## Band gap of AgF (single layer) as a function of biaxial strain in its plane

The question is what biaxial strain in its plane brings the band gap of AgF (single layer) to 1.48 eV, give or take 0.02 eV. It is settled by HSE06 calculations in VASP. Before these calculations, each structure was relaxed using r2SCAN. No setting other than -2, -1, 0, +1 and +2 % can be run.

The search begins at -1 %, which gives 1.56 eV. The value is above the target. With only one run the direction is unclear, so +1 % is tried next, giving 1.75 eV. On a linear estimate the target lies at about -1.8 %. The nearest setting that can be used is -2 %. It gives 1.48 eV. The result is within the tolerance. The search is complete after three runs.